For 13 crystals of two elements, the elastic constant C44 is computed candidate by candidate with LDA in VASP 6.6.1 until one reaches 78.88 GPa within 7.00 GPa. Earlier calculations give the volume per atom of each candidate:

| candidate | structure | volume per atom (Å³) |
|---|---|---|
| BP | R-3m | 11.4 |
| MgTl | CsCl type | 22.8 |
| InP | R-3m | 24.8 |
| MoSn2 | P6_222 | 18.8 |
| CaCl2 | fluorite | 23.2 |
| CoAg | WC type | 13.3 |
| Li3Mg | Fm-3m | 18.9 |
| MgS | zinc blende | 21.9 |
| HfO2 | rutile | 12.1 |
| WP | WC type | 14.1 |
| TaAs | I4_1md | 16.8 |
| SiO2 | rutile | 7.7 |
| In2Cd | antifluorite | 25.4 |

Earlier results for crystals of two elements show that a larger volume per atom mostly accompanies a lower elastic constant C44. This trend guides the choice of candidates. The search starts with MgTl: 9.23 GPa. The result is too low. Next is a crystal with a smaller volume per atom: TaAs, with 16.8 Å³. It gives 95.12 GPa. Assuming a straight line through the last two results, the target lies at a volume per atom of about 17.9 Å³. MoSn2 (18.8 Å³) is closest and yields 77.66 GPa. As this result lies within tolerance of the target value, this crystal is the one sought.